In4SbAs2P (Pm): which biaxial strain in the (001) plane gives a density of 5.39 g/cm³, to within 0.01 g/cm³? Calculations with PBEsol in VASP 6.6.1 should answer this. Only -1.5, -0.75, 0, +0.75 and +1.5 % can be run, and nothing else is available.

First run at 0 %: 5.44 g/cm³. As the value is too high and stretching a crystal usually lowers its density, the search moves to +1.5 %. This gives 5.33 g/cm³.

Drawing a straight line through the last two points puts the target near +0.68 %. The closest setting on offer is +0.75 %. Result: 5.39 g/cm³. That meets the target of 5.39 g/cm³ within tolerance. No further runs needed.